For Mg2SiGeO6 (R3), the biaxial strain in the (0001) plane is varied until the mean nearest-neighbour distance is within 0.0004 Å of 1.8227 Å. All runs use rigid-ion Morse in LAMMPS. No runs are provided outside the set -0.5, 0, +0.5 and +1 %.

Run 1: +1 %, result 1.8312 Å.

The current value is too high. Since stretching a crystal usually moves its atoms apart, the next setting is 0 %, which gives 1.8256 Å.

From the last two points, a straight line predicts the target at about -0.52 %. Running at -0.5 %, the nearest available value, gives 1.8226 Å.

The result matches 1.8227 Å within the tolerance. The search ends after three runs.

Table of runs, in the order performed:

| strain (%) | mean nearest-neighbour distance (Å) |
|---|---|
| 1 | 1.8312 |
| 0 | 1.8256 |
| -0.5 | 1.8226 |